Aim: find the pressure at which CdO (CsCl type) has a mean nearest-neighbour distance of 2.4922 Å, within 0.0030 Å. Calculations with vdW-DF-cx in Quantum ESPRESSO. The calculations can be done at 0, 3, 6 and 12 GPa and at no other settings.

At 0 GPa the first run gives 2.5021 Å. The value is too high. Pressure usually brings the atoms closer together, so the search moves to 3 GPa, which gives 2.4864 Å. 0 GPa and 3 GPa are adjacent settings. The target 2.4922 Å lies between their results, but neither is within tolerance. Closest: 3 GPa, with 2.4864 Å. Linear interpolation between the two reaches the target at about 1.9 GPa.